SiC (rock salt): adjusting the biaxial strain in the (001) plane to reach a set volume per atom

Using Quantum ESPRESSO and PBEsol, we search for the biaxial strain in the (001) plane at which SiC (rock salt) reaches a volume per atom of 8.52 Å³ within 0.02 Å³. Calculations are available only at the following settings: 0, +1, +2 and +3 %.

We begin at 0 % and obtain 8.21 Å³.

Physics tells us that stretching a crystal usually gives it more volume. With the current value too low, the search moves to +2 %, which gives 8.42 Å³.

Fitting a straight line to the last two results puts the target at roughly +3.0 %. Running at +3 %, the nearest setting, gives 8.52 Å³.

Here the result meets the target within the tolerance, and the search is complete after three runs.